Finding the biaxial strain in the (001) plane that gives In2TeS (Ima2) the wanted strain normal to the plane

Our question is this: which biaxial strain in the (001) plane brings the strain normal to the plane of In2TeS (Ima2) to 2.305 %, to within 0.200 %? To find out, we run calculations with PBEsol in VASP. For this question, the runs are limited to -2.4, -1.2, +1.2 and +2.4 %. Other settings cannot be computed here.

At -1.2 %, the first calculation gives 0.991 %.

The value so far is too low. Since a crystal that is stretched in a plane usually gets thinner across it, the next run uses -2.4 %, and it gives 2.212 %. Good, that lies within the tolerance of the target value. The search ends here.